# Which of the crystals of the CdI2 type has the wanted minimum optical phonon frequency

I want to find, among 10 crystals of the CdI2 type, one with a minimum optical phonon frequency of 34.47 cm⁻¹ within 7.00 cm⁻¹. Each candidate is calculated separately with r2SCAN in the unnamed plane-wave code. Here is the mean nearest-neighbour distance of each candidate as known from earlier calculations.

| candidate | mean nearest-neighbour distance (Å) |
|---|---|
| NbW2 | 2.77 |
| LiCu2 | 2.54 |
| In2Ni | 2.64 |
| LiAu2 | 2.69 |
| Ti2N | 2.09 |
| V2B | 2.10 |
| Nb2C | 2.20 |
| LiAg2 | 2.78 |
| V2C | 2.02 |
| LiIn2 | 2.98 |

Earlier results for crystals of the CdI2 type show that those with a larger mean nearest-neighbour distance mostly have a lower minimum optical phonon frequency. I use this to choose the next candidate. First I calculate Ti2N: 197.01 cm⁻¹. The value is too high, so the next candidate is LiAg2, with a larger mean nearest-neighbour distance of 2.78 Å. It yields 49.73 cm⁻¹. Too high. I move to a larger mean nearest-neighbour distance and choose LiIn2 (2.98 Å), which gives 38.17 cm⁻¹. With this I have found the crystal for the target of 34.47 cm⁻¹ after three runs.